# Finding the biaxial strain in the (0001) plane that gives LuMn6Sn6 (P6/mmm) a chosen mean nearest-neighbour distance

For LuMn6Sn6 (P6/mmm), the mean nearest-neighbour distance depends on the biaxial strain in the (0001) plane. The search seeks a mean nearest-neighbour distance of 2.771 Å, within 0.002 Å. The calculations use MACE with MACE-MPA-0. The possible settings are -1, 0, +1 and +2 %. Values between them were not calculated.

The search starts at +2 %. This gives 2.801 Å.
The result so far was too high. Since stretching a crystal usually moves its atoms apart, the next run used +1 %. It gave 2.793 Å.
A linear estimate from the last two runs puts the target near -1.8 %. The closest setting is -1 %, which gives 2.770 Å.
This is close enough to the target. The search took three runs in all.

The following table summarizes the runs. Their order is the order in which they were made.

| strain (%) | mean nearest-neighbour distance (Å) |
|---|---|
| 2 | 2.801 |
| 1 | 2.793 |
| -1 | 2.770 |